**Identifying a crystal with a given density among crystals of space group Pm-3m**

We sought to identify which of 8 crystals of space group Pm-3m has a density of 4.017 g/cm³, to within 0.100 g/cm³, by calculating the density of one candidate at a time with PBE in VASP. The mean atomic mass, which is already known for every candidate, is listed below.

```
candidate  mean atomic mass (u)
CuMoH6                       21
Ca3AsP                       45
In2Sb3                      119
CsCu4                        77
Rb3Zn2                       77
Hf4Br                       159
La4H                        111
GeSn3P                       92
```

In previous work on crystals of space group Pm-3m, crystals with a higher mean atomic mass were found for the most part to have a higher density. This observation informed the order in which candidates were examined.

We began with In2Sb3, for which the density was calculated to be 5.443 g/cm³. Since the value was too high, GeSn3P was calculated next, its mean atomic mass of 92 u being lower. The result was 4.916 g/cm³. A linear estimate based on the two latest results puts the target near a mean atomic mass of 46 u. The nearest remaining candidate is Ca3AsP, with 45 u, which yielded 2.474 g/cm³. To raise the value, a candidate with a higher mean atomic mass was selected. CsCu4, with 77 u, gave 3.968 g/cm³. As the value lies within the tolerance, this is the crystal sought, found after four runs.